CHGNet 0.3.0 calculations in the chgnet package are used to find the biaxial strain in its plane at which the film height of CdMoSeO6 (single layer) equals 7.833 Å to within 0.005 Å. Runs are available at 0, +0.5, +1 and +1.5 % and at no other settings.

Starting at 0 %, we get a result of 7.939 Å. With the first run at a limit of the range and its value too high, the remaining choices all lie on one side. The run at +0.5 % yields 7.898 Å. Drawing a straight line through the last two points puts the target near +1.29 %. We run the closest available setting, +1.5 %, and obtain 7.830 Å. The result is close enough to the target of 7.833 Å, and no further runs are needed.